Which of 14 films that contain aluminium has an electron affinity of 3.614 eV, within 0.050 eV? The electron affinity is calculated with PBE in GPAW 26.7.0, one candidate at a time. The structures used here were relaxed with r2SCAN in advance. Earlier calculations provide the band gap listed below for each candidate.

```
candidate,crystal structure,film,band gap (eV)
AlGaIn2P4(010),Cm,10.1 Å,1.161
Al2SbAs(110),–,"9 Å, As at the surface",0.922
AlInSbP(11-20),R3m,8.5 Å,1.150
AlAgO2(010),Pna2_1,10.3 Å,0.821
AlGaInAs3(11-20),P3m1,8.2 Å,1.206
Al2InAs3(11-20),P3m1,4.1 Å,1.874
Al2GaAs3(11-20),P3m1,10.1 Å,0.847
Al4GaAs5(010),Cm,8.0 Å,1.165
Al2GaSb2As(010),Imm2,6.4 Å,0.182
AlGa2SbAs2(100),I-4m2,8.2 Å,0.784
Al2SbP(110),–,"9 Å, P at the surface",0.773
AlGaBAs3(11-20),P3m1,7.7 Å,0.855
AlSb(110),zinc blende,13.1 Å,0.749
AlInP2(100),Pmn2_1,8.0 Å,1.966
```

Among films that contain aluminium, those with a larger band gap have mostly had a smaller electron affinity in earlier results, and the search uses this. The search starts with Al2GaAs3(11-20), which gives 4.229 eV. Too high. Next is a crystal with a larger band gap: AlGaInAs3(11-20), at 1.206 eV. It gives 3.785 eV. This is too high, so the next candidate has a larger band gap: Al2InAs3(11-20), with 1.874 eV. It gives 3.614 eV. That is close enough to the target, and this crystal is the one looked for.